# Finding a crystal with a target band gap among crystals that contain nitrogen

This section identifies a crystal among 9 crystals that contain nitrogen whose band gap equals 1.4 eV within 0.1 eV. Each candidate is calculated in turn with RPBE in ABINIT. For each candidate, the mean nearest-neighbour distance is known from earlier calculations, as the following table shows.

| candidate | mean nearest-neighbour distance (Å) |
|---|---|
| YAlN2 (P-6m2) | 2.179 |
| GaAlN2 (P-4m2) | 1.937 |
| B2PN (P3m1) | 1.703 |
| ScInN2 (P3m1) | 2.147 |
| NbN (WC type) | 2.246 |
| NbN (NiAs type) | 2.250 |
| InN (wurtzite) | 2.202 |
| Al2PN (P3m1) | 2.041 |
| ScAlN2 (P-6m2) | 2.053 |

The choice of candidates follows a trend seen in earlier results for crystals that contain nitrogen. In these, a larger mean nearest-neighbour distance usually comes with a smaller band gap. InN comes first, with a calculated band gap of 0.0 eV. A smaller mean nearest-neighbour distance should raise the result, so we calculate GaAlN2, with 1.937 Å, and find 2.5 eV. From a straight line through the two most recent results, the target corresponds to a mean nearest-neighbour distance of about 2.054 Å. The closest remaining crystal is ScAlN2 (2.053 Å), with a result of 1.7 eV. A linear estimate from the last two results places the target near a mean nearest-neighbour distance of 2.096 Å. The nearest remaining candidate, ScInN2 with 2.147 Å, yields 1.3 eV. The crystal thus meets the target of 1.4 eV, and no further candidate is needed.